Question: at which pressure does the density of SrLi2SnS4 (I-42m) reach 3.50 g/cm³, within 0.01 g/cm³? We answer this with PBEsol calculations in the unnamed plane-wave code. The list of possible settings is fixed: 0, 1, 2 and 3 GPa. Runs at other settings are not possible.

The search begins at 0 GPa, with a result of 3.34 g/cm³. So far the result is too low. From physics, pressure raises the density. The next setting is chosen on the side this points to. 2 GPa gives 3.50 g/cm³. The result falls within the tolerance. The search is done, with two runs in total.